We want to find the biaxial strain in the (001) plane at which YAlGa2N4 (Pm) has a mean nearest-neighbour distance of 1.9180 Å, give or take 0.0007 Å. To find it, we run LDA in VASP. We can only run the calculation at a fixed set of settings, namely -2.4, -1.6, -0.8 and 0 %.

We start at 0 % and get 1.9275 Å. The current value is too high. It is known that stretching a crystal usually moves its atoms apart. Following that, the next setting is −1.6 %, with a result of 1.9199 Å. That went the right way without reaching the target. Going further, to −2.4 %, gives 1.9163 Å. Between −2.4 % and −1.6 % there is no other setting to try, and the target of 1.9180 Å lies between their results. Neither is within the tolerance. The best we have is −2.4 %, with 1.9163 Å. A straight-line interpolation suggests the target would sit near −2.02 %.